Setting the band gap of InP (zinc blende) by adjusting the shear strain between [110] and [001]

We want the shear strain between [110] and [001] at which InP (zinc blende) has a band gap of 0.982 eV, give or take 0.007 eV, and find it with r2SCAN in the unnamed plane-wave code. The set of possible runs is fixed: 0, +1.2, +2.4 and +3.6 %.

Starting at 0 %, the result is 1.028 eV.

The first setting tried sits at the edge of the range, and the result was too high. Only settings on one side are left to try. +1.2 % comes next and yields 0.987 eV.

That is within the tolerance, and the search is complete.